Out of 13 crystals of three elements, I looked for one with a band gap of 2.23 eV, within 0.10 eV. Each candidate was calculated in turn using PBE0 in VASP. Prior to the calculations reported here, each structure was relaxed with PBE. The mean atomic mass was already available for all the candidates and is listed below.

\begin{tabular}{lrr}
\hline
candidate & structure & mean atomic mass (u) \\
\hline
LiAl5S8 & F-43m & 28 \\
In4AsP3 & P-43m & 78 \\
ZrPtSn & half-Heusler & 135 \\
ZrPdSn & half-Heusler & 105 \\
HfTiS4 & I-4m2 & 59 \\
TiSnS4 & I-4m2 & 49 \\
HfGeO3 & Amm2 & 60 \\
Mg2Sn3O8 & P6\_3mc & 41 \\
Cd2SeS & P3m1 & 84 \\
HfTiO4 & I-4m2 & 48 \\
TiSiO4 & Pnc2 & 23 \\
Hf2SN2 & P6\_3/mmc & 83 \\
SiGeO4 & C2 & 27 \\
\hline
\end{tabular}

For crystals of three elements, earlier results suggest that a higher mean atomic mass usually goes with a smaller band gap. This trend helped to decide which candidate to try next. The search started with HfTiO4, giving a band gap of 4.39 eV. The value is above the target, so the next candidate has a higher mean atomic mass. This is Cd2SeS (84 u), which gives 2.30 eV. As this falls within the tolerance, this crystal is the one sought, and no further crystals were examined.